**Setting pressure to obtain a target lattice parameter a for TaW2Mo2C5 (P3m1)**

Runs with PBE in the unnamed code were made to find the pressure at which TaW2Mo2C5 (P3m1) had a lattice parameter a of 2.928 Å, within 0.001 Å. Calculations could be carried out only at 0, 1.5, 3, 4.5 and 6 GPa.

The search began at 0 GPa, which gave 2.941 Å.

The current value was too high, and pressure usually shortens the lattice parameters. Accordingly, 3 GPa was chosen as the next setting. Its run gave 2.932 Å.

The last two runs, joined by a straight line, pointed to about 4.3 GPa. At 4.5 GPa, the closest available setting, the result was 2.928 Å.

The tolerance was met at this point, and the search ended.